**A computational search of films that contain selenium for a specified electron affinity**

Among 10 films that contain selenium, the aim is an electron affinity of 4.78 eV (tolerance 0.05 eV). Candidates are calculated one by one using r2SCAN in VASP. Earlier calculations give the band gap of each candidate:

| candidate | crystal structure | film | band gap (eV) |
|---|---|---|---|
| Mg3Se2S(10-10) | P-3m1 | 13.1 Å | 1.2 |
| GaInAg2Se4(100) | I-4 | 6.0 Å | 1.0 |
| Cd3Te2Se(010) | Imm2 | 20.2 Å | 1.3 |
| MgSe(110) | zinc blende | 6.3 Å | 3.2 |
| Sc2Ge2Te4Se(010) | Cm | 11.5 Å | 1.3 |
| Zn5TeSe2S2(100) | Imm2 | 6.0 Å | 1.9 |
| Pb3TeSe2(110) | P2/m | 7.6 Å | 1.0 |
| ZnCd2SeS2(100) | I-4m2 | 4.1 Å | 2.4 |
| ZnCd4Te4Se(11-20) | R3m | 8.9 Å | 1.8 |
| TlCuSe2(110) | I-42d | 6.2 Å | 0.3 |

Guided by earlier results for films that contain selenium, in which the electron affinity is mostly smaller where the band gap is larger, the search proceeds accordingly. The search begins with Sc2Ge2Te4Se(010). Its calculated electron affinity is 3.77 eV. The value is too low. Next comes GaInAg2Se4(100), with a smaller band gap of 1.0 eV, giving 4.78 eV. No further candidates need to be examined, since this crystal meets the tolerance.